### Finding a crystal with a given minimum direct gap among sheets that contain tin

Among 13 sheets that contain tin, we look for one with a minimum direct gap of 2.5 eV ± 0.1 eV. Candidates are calculated one by one with r2SCAN+D3(BJ) in the unnamed code. The table lists the mean nearest-neighbour distance of each candidate, taken from earlier calculations.

```
candidate           form  mean nearest-neighbour distance (Å)
GeSn2Se5S       2 layers                                 2.59
Sn3Se5S         4 layers                                 2.66
PtSn2Se2S4      2 layers                                 2.48
Sn4Se7S     single layer                                 2.67
BaSnF4          2 layers                                 2.32
MgSn5O6         2 layers                                 2.12
Sn2O3       single layer                                 2.07
Sn3TeSe8    single layer                                 2.72
ZnSn3O4         3 layers                                 2.07
CdSn5O6     single layer                                 2.16
ZrHfSn2S8   single layer                                 2.54
GeSnS4          3 layers                                 2.26
Sn4Se5S3    single layer                                 2.63
```

Earlier results for sheets that contain tin show that those with a larger mean nearest-neighbour distance mostly have a smaller minimum direct gap. This guides the choice. For GeSn2Se5S, the first candidate, the calculated minimum direct gap is 0.7 eV. Since the value falls short of the target, we pick Sn2O3, with a smaller mean nearest-neighbour distance of 2.07 Å. Its result is 2.4 eV. The result meets the target, so this crystal ends the search.